## Adjusting share of Zn replaced by Ag to reach a target lattice parameter a for ZnS (zinc blende)

The aim here is to find the share of Zn replaced by Ag for which ZnS (zinc blende) has a lattice parameter a of 5.3062 Å, to within 0.0030 Å. Calculations were carried out with Quantum ESPRESSO 7.5 at the LDA level. Runs are available at 0, 6.25, 12.5 and 25 % and at no other settings.

A calculation at 0 % gives a value of 5.2941 Å.
An undershoot at the very first run, which used the outermost setting, leaves a single direction open. Moving one step in that direction, to 12.5 %, gives 5.3243 Å.
A linear estimate based on the last two points places the target near 5.0 %. We therefore ran at 6.25 %, the closest setting available, and obtained 5.3081 Å.
This meets the target within the tolerance, and the search is therefore complete.

The table below lists all the calculations described above in the order in which they were carried out.

| share replaced (%) | a (Å) |
|---|---|
| 0 | 5.2941 |
| 12.5 | 5.3243 |
| 6.25 | 5.3081 |